Finding the shear strain between [100] and [001] that gives ScAlN2 (P4/mmm) a target minimum direct gap

The goal is the shear strain between [100] and [001] that brings the minimum direct gap of ScAlN2 (P4/mmm) to 1.09 eV, within 0.01 eV. We calculate with SCAN in VASP 6.6.1. For this question, the data set offers runs at 0, +1.5, +3 and +4.5 % and nowhere else.

A first run at 0 % returns 1.12 eV.

A value that is too high at the outermost setting leaves only one direction open. The search therefore tries +3 % next and obtains 1.03 eV.

A straight line through the last two runs reaches the target at about +1.0 %. The nearest available setting is +1.5 %, which gives 1.08 eV.

The target, 1.09 eV, is reached within the tolerance, and the search stops.

The table below gives each run in the sequence in which it took place.

| strain (%) | minimum direct gap (eV) |
|---|---|
| 0 | 1.12 |
| 3 | 1.03 |
| 1.5 | 1.08 |